Searching crystals of space group Pmm2 for a target transverse speed of sound

Which of 15 crystals of space group Pmm2 has a transverse speed of sound of 3.7 km/s, within 0.1 km/s? You calculate the transverse speed of sound for one candidate at a time with PET-OMat-S in UPET.

We start from known values. The next table gives the mean nearest-neighbour distance of each candidate from earlier work.

| candidate | mean nearest-neighbour distance (Å) |
|---|---|
| Cu4AuPd3 | 2.622 |
| ZrNbCN | 2.246 |
| Fe4Ni2PdPt | 2.593 |
| NiPtW2 | 2.706 |
| Zn2Cd2Te3Se | 2.651 |
| NiCuAuPt | 2.646 |
| LaZrHf2 | 3.148 |
| Nb7MoN8 | 2.207 |
| TiTaSi2 | 2.610 |
| MnFeCo2Ni4 | 2.481 |
| Nb3VP4 | 2.488 |
| Ni2Cu3AgSn2 | 2.673 |
| In3SbP2 | 2.638 |
| AlGaPN | 2.083 |
| Al6Sb3As2P | 2.519 |

The choice follows a trend from earlier results for crystals of space group Pmm2. Where the mean nearest-neighbour distance is larger, the transverse speed of sound is mostly lower.

1. You start with Fe4Ni2PdPt, which gives 2.6 km/s.
2. The value is too low. Next is Nb7MoN8, whose mean nearest-neighbour distance of 2.207 Å is smaller, and the result is 4.6 km/s.
3. From a linear estimate, the target sits at a mean nearest-neighbour distance of about 2.381 Å. MnFeCo2Ni4, with 2.481 Å, is the nearest candidate left and gives 3.2 km/s.
4. That is too low, so the next candidate has a smaller mean nearest-neighbour distance: ZrNbCN, with 2.246 Å. It gives 3.7 km/s.

That matches the target of 3.7 km/s, and the search ends after four runs.